We have 10 crystals that contain tellurium and want the one with a density of 5.363 g/cm³, allowing 0.090 g/cm³. The density is calculated with vdW-DF-cx in SIESTA 5.4.2 for one candidate at a time.

Each candidate comes with a known mean atomic mass, shown in this table.

| candidate | structure | mean atomic mass (u) |
|---|---|---|
| GeBi4Te7 | P-3m1 | 150 |
| GaAgTe2 | P-4m2 | 108 |
| BiSb3Te4Se2 | Cm | 124 |
| Mo4Te5S3 | Pm | 93 |
| HfTeSe | P2/m | 128 |
| Be3HgTe2S2 | R3m | 68 |
| Zn4Te3Se | P-43m | 90 |
| ZnSn2Te3 | P-3m1 | 114 |
| InSb3Te4Se2 | Cm | 115 |
| CaZnTeSe | R3m | 78 |

We pick candidates with one trend in mind. In earlier results for crystals that contain tellurium, a higher mean atomic mass mostly came with a higher density.

Our first run is for GeBi4Te7, which gives 7.593 g/cm³. Too high. Next is Mo4Te5S3, whose mean atomic mass is lower, at 93 u. Its result is 6.523 g/cm³. The result is above the target. We therefore pick a crystal with a lower mean atomic mass, Be3HgTe2S2 (68 u), and get 5.347 g/cm³. Be3HgTe2S2 meets the target with 5.347 g/cm³, after three runs.